**Selecting from crystals of space group I-4m2 by Debye temperature**

Calculations with PBEsol in VASP are run on 13 crystals of space group I-4m2 in turn. The aim is a Debye temperature of 243 K. The tolerance is 20 K. Earlier calculations provide the starting data. The table lists the mean nearest-neighbour distance for each candidate.

| candidate | mean nearest-neighbour distance (Å) |
|---|---|
| KLiZnTe2 | 2.904 |
| Li2ScInO4 | 2.127 |
| Sc3Ga5N8 | 1.983 |
| ScAl2N3 | 1.942 |
| InB2P3 | 2.088 |
| NbGaO4 | 1.962 |
| Ga3AsP2 | 2.376 |
| NbVBi2O8 | 1.881 |
| LuNbSi2O8 | 1.714 |
| In2CuSbS2 | 2.477 |
| NbAlO4 | 1.929 |
| Cd2HgSe2S | 2.591 |
| Ga2InAs3 | 2.492 |

For crystals of space group I-4m2, earlier results show a trend. Where the mean nearest-neighbour distance is larger, the Debye temperature is mostly lower. The choice of candidates follows this trend.

The search begins with KLiZnTe2, which gives a Debye temperature of 175 K.

This result is too low. The next candidate therefore has a smaller mean nearest-neighbour distance. It is Cd2HgSe2S, with a mean nearest-neighbour distance of 2.591 Å. Its result is 175 K.

Since the value is too low, the next crystal needs a smaller mean nearest-neighbour distance. In2CuSbS2 has a mean nearest-neighbour distance of 2.477 Å. Its calculated value is 221 K.

From the two latest results, a linear estimate puts the target at a mean nearest-neighbour distance of 2.422 Å. The next candidate is Ga3AsP2, whose mean nearest-neighbour distance is 2.376 Å. The calculation gives 395 K.

The search is complete, and it did not find the wanted crystal. Its mean nearest-neighbour distance should fall between 2.376 Å and 2.477 Å, given the results and the rule used to choose candidates. No remaining candidate falls there. The closest result, 221 K, belongs to In2CuSbS2. This took four runs in all.